I want to find the biaxial strain in the (100) plane at which LaPd2Sb2 (P4/nmm) has an in-plane stress of 0.51 GPa, within 0.10 GPa. For this I use PBEsol in VASP 6.6.1. Keep in mind that the only settings I am able to compute are -1, -0.5, +0.5 and +1 %.

The first run, at -0.5 %, gives -0.58 GPa.

Since the value is too low and more stretching needs more tensile stress, I shift to +0.5 %. The result there is 0.48 GPa. That is within the tolerance, so I stop here.